## Band gap of ScAlO3 (R3m) as a function of strain along [11-20] under uniaxial stress

The search determines the strain along [11-20] under uniaxial stress at which the band gap of ScAlO3 (R3m) reaches 4.050 eV to within 0.005 eV, using rev-vdW-DF2 calculations in CP2K. The computed data cover only the settings -2, -1, 0, +1 and +2 %.

Run one, at -1 %, gives 4.007 eV. This is too low, and the direction is not yet known, so a second run is made at -2 %, giving 3.986 eV.

A linear estimate places the target at about +1.0 %. The run at the nearest setting, +1 %, yields 4.050 eV. The target of 4.050 eV is thus met within the tolerance.